At which biaxial strain in the (100) plane does the minimum direct gap of Ca2SiO4 (I4/mmm) come to 5.279 eV, within 0.007 eV? I tried to answer this with BEEF-vdW calculations in VASP. The settings available to me were limited to -1, 0, +1 and +2 %.

The first calculation, at +1 %, comes out at 5.202 eV.

Since the value is too low and one run cannot show the direction, I added a run at -1 %. It gives 5.274 eV.

That result lies within the tolerance, so two runs were all it took.